Which biaxial strain in the (111) plane gives LiCl (rock salt) a volume per atom of 16.96 Å³, within 0.04 Å³? This is determined with PBEsol in Quantum ESPRESSO. Runs are possible only at the following settings: 0, +1, +2 and +3 %.

Starting at +2 % gives 16.71 Å³. The value so far is too low. Since stretching a crystal usually gives it more volume, the next run uses +3 %, which gives 16.95 Å³. This is within the tolerance. The search is complete after two runs.